The question addressed here is which of 15 crystals of space group Fm-3m reaches a maximum zone-centre phonon frequency without LO shift of 828.5 cm⁻¹, with a tolerance of 20.0 cm⁻¹. It is answered by calculating the maximum zone-centre phonon frequency without LO shift with PBE in GPAW, candidate by candidate. The bulk modulus of each candidate is known from earlier calculations and is listed below.

| candidate | bulk modulus (GPa) |
|---|---|
| Sr2HfGeO6 | 170 |
| Ba2SnPbO6 | 117 |
| Cs2SnBr6 | 8 |
| SrTi2PbO6 | 172 |
| K2NbBiO6 | 134 |
| Ba2ZnSeO6 | 117 |
| Cs2InAgBr6 | 22 |
| Cs2NaYF6 | 31 |
| K2NbSbO6 | 161 |
| Ba2ZrTiO6 | 157 |
| Rb2WCl6 | 11 |
| SrTi2SnO6 | 173 |
| Li3Sb | 33 |
| Fe3Si | 214 |
| BaSrHf2O6 | 160 |

Earlier results for crystals of space group Fm-3m show that those with a higher bulk modulus mostly have a higher maximum zone-centre phonon frequency without LO shift. This trend guides the choice of the next candidate.

The first candidate is K2NbSbO6, whose maximum zone-centre phonon frequency without LO shift comes out as 808.2 cm⁻¹. Too low. The search turns to Sr2HfGeO6, whose bulk modulus of 170 GPa is higher, and finds 818.5 cm⁻¹. The result is within the tolerance, and the search ends with this crystal.